Calculations with PBEsol in VASP are used to find the biaxial strain in the (0001) plane for which MgO (R-3m) attains a band gap of 3.926 eV, to within 0.020 eV. The settings considered here are restricted to 0, +0.5, +1 and +1.5 %.

At 0 %, a value of 4.035 eV is obtained. Since the result at the outermost setting already exceeded the target, only settings on one side were left. The calculation was then repeated with +0.5 %, which gave 3.919 eV. With this value, the target of 3.926 eV is met within the tolerance, so the search was ended after two runs.